How to find the biaxial strain in the (0001) plane that gives KNaI2 (R-3m) a wanted mean nearest-neighbour distance

Using PBEsol in GPAW 26.7.0, we calculate the mean nearest-neighbour distance of KNaI2 (R-3m) at several settings of the biaxial strain in the (0001) plane, looking for the one that gives 3.311 Å within 0.004 Å. Runs are available at -3, -1.5, 0, +1.5 and +3 % and at no other settings.

We start at 0 % and get 3.296 Å. Our current value is too low. Because stretching a crystal usually moves its atoms apart, the next run uses +1.5 %, and the result is 3.314 Å. That is within the tolerance, and no further runs are needed.